**Selecting from crystals of three elements by minimum direct gap**

We search 9 crystals of three elements for a minimum direct gap of 2.3 eV, within 0.1 eV, calculating one candidate at a time with r2SCAN+D4 in the unnamed code. For reference, the table lists the mean nearest-neighbour distance of each candidate, taken from earlier calculations.

| candidate | structure | mean nearest-neighbour distance (Å) |
|---|---|---|
| ZnIn2O4 | spinel | 2.06 |
| AlB3N4 | Imm2 | 1.49 |
| H3C4S | P2_1/c | 1.20 |
| Mg5SeS4 | R3m | 2.45 |
| AlGaO3 | R-3 | 1.87 |
| Cs2BaSi4 | Ima2 | 2.87 |
| BiSI | Pnma | 2.80 |
| MgSiO3 | Cmcm | 1.84 |
| Mg5ZnO6 | R3 | 1.96 |

Earlier results for crystals of three elements show that those with a larger mean nearest-neighbour distance mostly have a smaller minimum direct gap, and we use this to guide the choice of the next candidate.

AlGaO3 is calculated first, and its minimum direct gap is 5.2 eV. That is too high, so the next candidate should have a larger mean nearest-neighbour distance: Cs2BaSi4, with 2.87 Å, which gives 1.5 eV. Drawing a straight line through the last two results, we expect the target near a mean nearest-neighbour distance of 2.65 Å. The closest remaining candidate is BiSI (2.80 Å), which yields 2.2 eV. We have therefore found the crystal in question and can stop here.